The question here is which thickness of a film with (10-10) faces gives CdTe (wurtzite) an ionisation energy of 5.39 eV, within 0.01 eV. I calculated it with AM05 in SIESTA 5.4.2. Before these calculations, the structures had been relaxed with PBE. The only settings available for runs are 4, 8.1, 12.1 and 16.2 Å.

Starting at 8.1 Å, I get 5.35 eV. That is too low, and one run does not show which way to go, so I tried 12.1 Å. It gives 5.31 eV. Moving that way made it worse, so I went to the other side, to 4 Å, and got 5.39 eV. That is close enough to 5.39 eV, so I ended the search here.